### Adjusting the share of Sn replaced by Hf to set the volume per atom of SnO2 (Pbcn)

Calculations with r2SCAN in the unnamed plane-wave code were made to find at which share of Sn replaced by Hf the volume per atom of SnO2 (Pbcn) would come to 12.15 Å³, with a tolerance of 0.02 Å³. Calculations could be performed at 0, 25, 50 and 75 %, and at these settings alone.

Starting at 50 %, the calculation gave 12.06 Å³.
As the result lay below the target and the direction was not yet known, a second run was made at 0 %. This gave 11.86 Å³.
A linear estimate from the last two runs placed the target near 72 %. The run was made at the nearest available setting, 75 %, and gave 12.16 Å³.
This lay within the tolerance of the target, and the search ended there after three runs.